Which thickness of a film with (11-20) faces gives TiSiC2 (P3m1) the wanted electron affinity

This search sought the thickness of a film with (11-20) faces giving TiSiC2 (P3m1) an electron affinity of 3.257 eV, within 0.030 eV. All runs used RPBE with GPAW. The calculations used structures relaxed beforehand with PBEsol. Runs were possible only at 4.9, 6.5, 8.1 and 9.7 Å.

The first run, at 4.9 Å, gave 3.647 eV. An initial value above the target, obtained at the limit of the range, left settings on only one side to try. Next was 6.5 Å: 3.247 eV. As this lay within the tolerance, the search stopped here, having used two runs.